The target is a mean nearest-neighbour distance of 2.6322 Å for Cd2SeS (P3m1), with a tolerance of 0.0020 Å. The share of Se replaced by Te is varied, and each setting is calculated with PBE in VASP. Only the values 0, 25, 50, 75 and 100 % can be sampled in the calculations.

We start at 100 %. The result is 2.6468 Å. Run one used the outermost setting, and the value came out too high. The remaining settings are all on one side. The search moved to 50 %. This run gave 2.6206 Å. From a straight line through the last two points, the target lies at about 72 %. The run at 75 % gives 2.6319 Å. This meets the target of 2.6322 Å within the tolerance. The search ends.

The following table gives all runs above, in the sequence in which they were made.

```
share replaced (%),mean nearest-neighbour distance (Å)
100,2.6468
50,2.6206
75,2.6319
```